At which share of Ni replaced by Rh does the volume per atom of YNi5 (P6/mmm) come to 15.5 Å³, within a tolerance of 0.2 Å³? Calculations with PBEsol, carried out in VASP 6.6.1, are used to answer this. Runs were possible at 0, 40, 60, 80 and 100 % only, and the discussion below is confined to these settings.

The first calculation, at 60 %, gives 15.0 Å³. The value lies below the target. To establish the direction of the dependence, the calculation is repeated at 100 %, where the result is 16.3 Å³. From the last two runs, a linear estimate gives about 75 %. Of the available settings, 80 % lies closest, and it yields 15.6 Å³. The result agrees with the target of 15.5 Å³ to within the tolerance, so no further runs are required.

All calculations discussed in this section are summarised below in chronological order.

```
share replaced (%)	volume per atom (Å³)
60	15.0
100	16.3
80	15.6
```